**A search among crystals of three elements for a given formation energy**

Which of 11 crystals of three elements has a formation energy of −1.913 eV/atom, within 0.100 eV/atom? The formation energy is calculated with PBE in VASP, one candidate at a time. The mean atomic mass of each candidate is already known and is listed below.

| candidate | mean atomic mass (u) |
|---|---|
| Si2Ge3Sn (P3m1) | 65.5 |
| CdSn3O4 (Cm) | 66.6 |
| LiPTe2 (R3m) | 73.3 |
| LiLaO2 (P3m1) | 44.5 |
| TaAlO4 (Cmmm) | 45.3 |
| Mn11In4Sn (P2/m) | 73.9 |
| Tm2Ni3B6 (Cmmm) | 52.6 |
| MgMnO2 (R-3m) | 27.8 |
| LiAsO3 (R-3) | 26.0 |
| YNiGe3 (Cmmm) | 73.1 |
| Lu2Fe21B6 (Fm-3m) | 54.7 |

The choice of candidates follows a trend seen in earlier results for crystals of three elements, where a higher mean atomic mass mostly goes with a higher formation energy. For CdSn3O4, the first candidate, the formation energy comes out as −1.085 eV/atom. Too high. Moving to a lower mean atomic mass, the next candidate is Tm2Ni3B6 (52.6 u), with a result of −0.594 eV/atom. The result for Tm2Ni3B6 moved away from the target, contrary to the working rule, so the mean atomic mass does not determine the outcome alone. The search continues. Since the value exceeds the target, a crystal with a lower mean atomic mass is chosen next. This is MgMnO2, at 27.8 u, which gives −1.983 eV/atom. This lies inside the tolerance, which identifies this crystal as the one sought.